## Searching crystals that contain iodine for a target formation energy

Among 14 crystals that contain iodine, the aim is to find one with a formation energy of −0.379 eV/atom, within 0.040 eV/atom, by calculating the formation energy with revPBE+D3(BJ) in CP2K 2026.2 for one candidate after another.

The mean nearest-neighbour distance of each candidate is known from earlier calculations and is listed below.

```
candidate           mean nearest-neighbour distance (Å)
Rb2CdSnIBr5 (Pmmm)                                 3.06
Rb2GeSnIBr5 (Pmmm)                                 3.05
TlBiI4 (Cmmm)                                      3.13
CsPbI2Br (Pmmm)                                    3.32
TlPI4 (Cmmm)                                       2.88
Rb2SnPbI6 (P4/mmm)                                 3.37
CsPbI2Br (P4/mmm)                                  3.33
TlAsI4 (Cmmm)                                      2.95
Ag5PS4I2 (Amm2)                                    2.38
RbNaI2O8 (R-3m)                                    2.00
Rb2SnPbIBr5 (Pmmm)                                 3.16
TlSbI4 (Cmmm)                                      3.08
Cs2LiInI6 (P4/mmm)                                 3.16
CsNaI2O8 (R-3m)                                    2.02
```

Earlier results for crystals that contain iodine show that those with a larger mean nearest-neighbour distance mostly have a lower formation energy, which guides the choice among these candidates.

To begin with, Rb2GeSnIBr5 is calculated and yields −1.354 eV/atom.

The value falls short, so the choice falls on a smaller mean nearest-neighbour distance: CsNaI2O8 (2.02 Å) yields −0.372 eV/atom.

The crystal thus meets the target within the tolerance, and the search ended.